This section identifies which of 10 crystals of space group Pmmm that contain nickel reaches a maximum atomic spin moment of 2.49 μB to within 0.10 μB. Each candidate is calculated in turn with PBEsol in SIESTA. Values of density of states near the Fermi level for all candidates, known from earlier calculations, are collected in the table below.

```
candidate    DOS within 0.2 eV of the Fermi level (states/eV per atom)
Ni3Au                                                              1.4
Mn2FeNi3                                                           1.2
Fe2Co3Ni2Pt                                                        0.8
Fe2CoNi                                                            1.0
CoNiPdPt                                                           1.4
FeNiPt2                                                            1.0
FeNi5                                                              1.1
MnNiPdPt                                                           0.9
Ni3Cu                                                              1.4
CoNiPtRu                                                           1.6
```

The choice of candidates follows a trend from earlier results for crystals of space group Pmmm that contain nickel: a higher density of states near the Fermi level mostly comes with a smaller maximum atomic spin moment. As the first candidate, CoNiPdPt has a maximum atomic spin moment of 1.87 μB. This is below the target, so a crystal with a lower density of states near the Fermi level is next: Mn2FeNi3, with 1.2 states/eV per atom. It gives 2.42 μB. The search is thus complete after two runs, with this crystal as the result.